Thickness of a hydrogen-capped film with (110) faces as a control on the band gap of SiGe (zinc blende)

At which thickness of a hydrogen-capped film with (110) faces does the band gap of SiGe (zinc blende) come to 1.11 eV, within 0.07 eV? Calculations with LDA in the unnamed plane-wave code are used to answer this. Runs are possible at 3.9, 7.9, 11.8 and 15.7 Å only, so the answer has to be one of these settings.

With the setting at 11.8 Å, the first result is 0.86 eV. A second run at 15.7 Å is needed, because the value is too low and one point alone does not show the direction. It gives 0.74 eV. That step was in the wrong direction. On the other side, at 7.9 Å, the result is 1.12 eV. That result lies close enough to 1.11 eV, so no further run is needed.